Selection by work function among films with (100) faces

WC calculations in SIESTA 5.4.2, one candidate at a time, seek a work function of 4.83 eV (within 0.08 eV) among 12 films with (100) faces. The mean nearest-neighbour distance of each candidate is known from earlier calculations:

```
candidate	crystal structure	film	mean nearest-neighbour distance (Å)
CaBe2Ge2(100)	P4/nmm	3.9 Å	2.40
BaNa2Zn6Sn6(100)	–	7 Å, Na at the surface	2.85
TiSi(100)	Cmmm	7.3 Å	2.62
Nb5W2Mo3(100)	–	8 Å, W at the surface	2.67
LaRhGe3(100)	I4mm	6.6 Å	2.59
Mg3ZnCu2O6(100)	–	13 Å, Cu at the surface	2.11
NbW(100)	Cmmm	6.4 Å	2.65
NiPtSi2(100)	Pmn2_1	8.8 Å	2.32
NbMo(100)	–	8 Å, Mo at the surface	2.67
Co2SiGe(100)	P2_1	8.9 Å	2.32
PdS2(100)	Pbca	8.3 Å	2.16
TiWO4(100)	Pmma	5.9 Å	1.87
```

In earlier results for films with (100) faces, the work function is mostly smaller where the mean nearest-neighbour distance is larger. Candidates are chosen accordingly.

Starting with Nb5W2Mo3(100) gives 3.40 eV.

This is too low, so a crystal with a smaller mean nearest-neighbour distance comes next: Mg3ZnCu2O6(100), with 2.11 Å. It gives 5.44 eV.

Since the value is too high, the search moves to a larger mean nearest-neighbour distance: NiPtSi2(100) (2.32 Å), giving 4.86 eV.

The value falls inside the tolerance, so the search stops with this crystal.